Among 16 crystals that contain arsenic, a crystal is sought whose bulk modulus lies within 4.0 GPa of 165.0 GPa. The bulk modulus is obtained candidate by candidate from PET-OMAD-S+D3(BJ) calculations in UPET. The table below records the volume per atom of the candidates, taken from earlier calculations.

```
candidate            volume per atom (Å³)
Al2In4B2Sb3As5 (P1)                  23.9
AsP (R3m)                            17.3
Al4In3As4P3 (R3m)                    23.3
AlGa2As3 (I-4m2)                     22.1
AlGaInAs3 (Cm)                       23.7
Al3In2As5 (Imm2)                     24.1
OsAs2 (Pnnm)                         16.4
AlGa7As5P3 (Cm)                      21.1
Al3GaIn2Sb2As4 (C2)                  25.6
In2AsP (P3m1)                        26.0
Al4B4SbAsP6 (Imm2)                   16.3
RuAs2 (Pnnm)                         16.1
AlB3SbAs3 (R3m)                      16.5
As2Te2S (R3m)                        23.0
GaInAs2 (Pmn2_1)                     24.6
AlGaInAs3 (Imm2)                     23.8
```

Among crystals that contain arsenic, earlier results indicate that a larger volume per atom mostly goes with a lower bulk modulus. The selection of candidates is guided accordingly.

1. The first candidate is As2Te2S, whose bulk modulus comes out as 58.6 GPa.
2. The last result is too low, so a crystal with a smaller volume per atom was taken next: RuAs2, with a volume per atom of 16.1 Å³. It gave 163.0 GPa.

This crystal meets the requirement, and the search is accordingly closed.